For InAs (zinc blende), the maximum zone-centre vibration frequency depends on the share of As replaced by P. Runs with LDA in GPAW 26.7.0 are used to find where it equals 319.3 cm⁻¹, within 2.0 cm⁻¹. Calculations can be run only at the settings 0, 25, 50, 75 and 100 %.

The first run, at 50 %, gives 314.5 cm⁻¹.

The first result is too low. A second run at 75 % is needed to see the trend, and it gives 320.5 cm⁻¹.

This value is close enough to the target of 319.3 cm⁻¹. No further run is needed.